**The volume per atom of crystals that contain tellurium: a targeted search**

The aim is to find, among 12 crystals that contain tellurium, a crystal whose volume per atom is 18.7 Å³ to within 0.6 Å³. Candidates were calculated one after another using PBEsol in Quantum ESPRESSO. The following table gives the previously known mean atomic mass for every candidate.

| candidate | mean atomic mass (u) |
|---|---|
| MgCdHg2Te4 (Pm) | 131.04 |
| BaCuTeF (P4/nmm) | 86.87 |
| NaLiHgTe2 (P-4m2) | 97.14 |
| Cd4TeSe3 (Cm) | 101.77 |
| Ge2BiSb3Te8 (C222) | 124.31 |
| BaHgTe2 (R-3m) | 148.28 |
| MnTe (rock salt) | 91.27 |
| HgTe (P3_221) | 164.09 |
| TiRuTe (half-Heusler) | 92.18 |
| LiBTeS (Pmm2) | 44.35 |
| Sn2TeS3 (R-3m) | 76.87 |
| ZnHg4Te4Se (R3m) | 145.71 |

The selection is guided by earlier results for crystals that contain tellurium: in these, a higher mean atomic mass mostly goes with a larger volume per atom.

Starting with MgCdHg2Te4, the result is 34.3 Å³.

The value lies above the target. LiBTeS, whose mean atomic mass is lower at 44.35 u, is therefore calculated next and gives 18.6 Å³.

This is the crystal that was looked for, and the search concludes after two runs.